Finding the biaxial strain in the (0001) plane that gave SnS2 (CdI2 type) a set minimum direct gap

Calculations with G0W0@PBE in ABINIT were used to find the biaxial strain in the (0001) plane that brought the minimum direct gap of SnS2 (CdI2 type) to 2.69 eV, within 0.01 eV. Structures used here came from an earlier relaxation with PBE+D3(BJ). Only the settings -2.4, -1.6, -0.8 and 0 % were available for runs.

Run 1 was made at 0 % and gave 2.58 eV. The result of the first run, made at an end of the range of settings, was too low. That left only the settings on one side. -1.6 % was tried next and gave 2.69 eV. The result lay within the tolerance, so the search stopped there.